**The density across crystals that contain yttrium: locating a target value**

The target is a density of 6.310 g/cm³ ± 0.100 g/cm³. Among 11 crystals that contain yttrium, candidates are calculated one by one using SevenNet-0 (SevenNet 0.13.0). The candidates and their known mean atomic mass:

| candidate | mean atomic mass (u) |
|---|---|
| YAlN2 (P3m1) | 36 |
| YAgSn (P6_3mc) | 105 |
| Ca2YRuO6 (C2/m) | 37 |
| La2LuY3O9 (Cm) | 58 |
| La2YAlO6 (C2/m) | 49 |
| Y3InPN3 (P4/mmm) | 57 |
| YAl3O6 (R3) | 27 |
| Ba3Y2O5F2 (I4/mmm) | 59 |
| YAuSn (P6_3mc) | 135 |
| Na2YSe2F (Cmmm) | 52 |
| YGa3Te4 (I422) | 101 |

Among crystals that contain yttrium, previous calculations indicate that those with a higher mean atomic mass mostly have a higher density, which is used to select the next candidate.

Starting with YAuSn, the density is 9.287 g/cm³. The next candidate, La2LuY3O9, has a lower mean atomic mass of 58 u, chosen because the last result was too high. Its result is 6.441 g/cm³. From a linear fit to the last two results, the target corresponds to a mean atomic mass near 54 u. Na2YSe2F, at 52 u, is calculated next: 3.555 g/cm³. The value falls short of the target. Y3InPN3, whose mean atomic mass is higher at 57 u, is calculated next. It gives 5.608 g/cm³. The search ends without a match. Based on the results so far and the rule guiding the search, the sought crystal should have a mean atomic mass between 57 u and 58 u, but none of the untried candidates falls in this range. The closest result is that of La2LuY3O9, with 6.441 g/cm³.